For Ba2CdWO6 (Fm-3m), find the pressure that gives a mean nearest-neighbour distance of 2.1371 Å, to within 0.0020 Å. You compute each setting with PBEsol in VASP 6.6.1. Only the settings 0, 3, 6 and 12 GPa are available for runs.

A first calculation at 0 GPa gives 2.1601 Å.

The current value is too high. From physics we know that pressure usually brings the atoms closer together, so 6 GPa is the sensible next choice. It yields 2.1384 Å.

The value is within the tolerance, and the search ends after two runs.